Among 16 crystals that contain bismuth, a crystal with a band gap of 1.771 eV ± 0.050 eV is sought. Candidates are calculated one after another using VASP 6.6.1 at the HSE06+D3 level. The mean atomic mass of each candidate is already known and is listed below.

```
candidate            mean atomic mass (u)
Bi4P2Se3 (P-3m1)                      126
Bi4As2Se3 (P-3m1)                     136
Al2Bi2Te3S3 (Pm)                       95
In2Bi2Te3S3 (Pm)                      113
Bi6Te3Se4S2 (P-1)                     134
InBiSe3 (R3m)                         112
Bi2Te2Se (R-3m)                       150
Bi3SbS8 (Cm)                           84
Ga2Bi2Te3S3 (Pm)                      104
BiS2 (C2/m)                            91
Bi2Te3 (R3m)                          160
InBiTe3 (R3m)                         141
Bi4TeSe3S2 (Cm)                       126
Bi3Sb3Te3Se4S2 (P1)                   117
InBiS3 (R3m)                           84
Bi2Te2S (R-3m)                        141
```

Earlier results for crystals that contain bismuth show that those with a higher mean atomic mass mostly have a smaller band gap. This is used to guide the choice of candidates. Bi2Te2S was calculated first and yielded 0.728 eV. Being below the target, the result points to a lower mean atomic mass. For BiS2 (mean atomic mass 91 u), the calculation gave 1.778 eV. This is within the tolerance of the target, so this crystal is the one sought, and the search was ended after two runs.